Screening crystals that contain tantalum for a wanted value of the formation energy

Out of 13 crystals that contain tantalum we seek one whose formation energy is -2.333 eV/atom to within 0.090 eV/atom, computing the formation energy for one candidate at a time with LDA in GPAW. The mean atomic mass of each candidate is already known and is listed below.

| candidate | structure | mean atomic mass (u) |
|---|---|---|
| Ba2TaAsO6 | Fm-3m | 62.65 |
| TaW3 | Fm-3m | 183.12 |
| TaMoN2 | P-3m1 | 76.23 |
| TaAl | P4/mmm | 103.97 |
| Hf3Ta2Ga3 | P6_3/mcm | 138.32 |
| TiTaCN | P4/mmm | 63.71 |
| K2TaNbSe6 | P4/mmm | 82.59 |
| TaNb2PbO6 | Amm2 | 67.00 |
| Ta3WC4 | C2/c | 96.84 |
| TaNbC2 | P-6 | 74.47 |
| TaNbW2 | Pmmm | 160.38 |
| TaSbO5 | Pm | 54.67 |
| TaVSi4 | C222 | 57.37 |

Earlier results for crystals that contain tantalum show that those with a higher mean atomic mass mostly have a higher formation energy. This guides the choice of the next candidate.

We start with TaNbC2. Its formation energy comes out as -0.121 eV/atom.

The value is too high, so the search turns to a lower mean atomic mass: TaVSi4, at 57.37 u, gives -0.542 eV/atom.

The value is too high. We move to a lower mean atomic mass and take TaSbO5 (54.67 u), which gives -2.374 eV/atom.

This value satisfies the tolerance, and the search among the crystals stops with this one.